We are looking for a crystal among 13 crystals of three elements whose band gap is 1.55 eV, to within 0.10 eV. Each candidate is calculated with revPBE+D3(BJ) in CP2K 2026.2, one after the other. The crystal structures were relaxed beforehand with PBEsol, a different method from the one used for these values. The following table lists the mean atomic mass of each candidate, known before the search.

| candidate | mean atomic mass (u) |
|---|---|
| ZnGeN2 (Pna2_1) | 42 |
| RbBSe3 (P2_1/c) | 67 |
| Na3SbSe4 (I-43m) | 63 |
| NaAlGa (P4/nmm) | 40 |
| NaBiS2 (R-3m) | 74 |
| SrPI (I4mm) | 82 |
| SrGa2As2 (P2_1/c) | 75 |
| SiGeO4 (I4_1md) | 27 |
| Si3GeO8 (P-4m2) | 24 |
| GeSnO4 (Pmn2_1) | 43 |
| CuAgS (Cmcm) | 68 |
| Cs3Sb2Cl9 (P321) | 69 |
| In2CuAu (P-3m1) | 123 |

Earlier results for crystals of three elements show that those with a higher mean atomic mass mostly have a smaller band gap. We use this to guide the choice of candidates.

The first candidate is Cs3Sb2Cl9, and its band gap comes out as 2.19 eV.

That is too high, so the next candidate should have a higher mean atomic mass. We chose SrPI, whose mean atomic mass is 82 u, and it gives 0.00 eV.

From a linear estimate through the last two points, the target corresponds to a mean atomic mass near 73 u. The closest candidate left is NaBiS2, at 74 u, which yields 1.52 eV.

This crystal is the one we were looking for, so the search stops here.